# Tuning the mean nearest-neighbour distance of SnSeS (single layer) by biaxial strain in its plane

Aim: find the biaxial strain in its plane at which SnSeS (single layer) has a mean nearest-neighbour distance of 2.6585 Å, within 0.0050 Å. The runs use PBEsol in GPAW. Worth bearing in mind that runs are limited to 0, +1.2, +2.4 and +4.8 %.

At 0 % the calculation returns 2.6230 Å.

Current result too low. Physically, stretching a crystal usually moves its atoms apart. That points towards +1.2 %, which returns 2.6354 Å.

On a straight line through the last two results, the target would lie at about +3.4 %. The nearest setting to hand is +2.4 %. It gives 2.6479 Å.

Right direction, too short a step. Moving on to +4.8 % gives 2.6729 Å.

Search ends without a match. The target of 2.6585 Å falls between the results for +2.4 % and +4.8 %, adjacent settings, and both miss by more than the tolerance. Best available: +2.4 %, giving 2.6479 Å. Linear interpolation puts the target at roughly +3.4 %.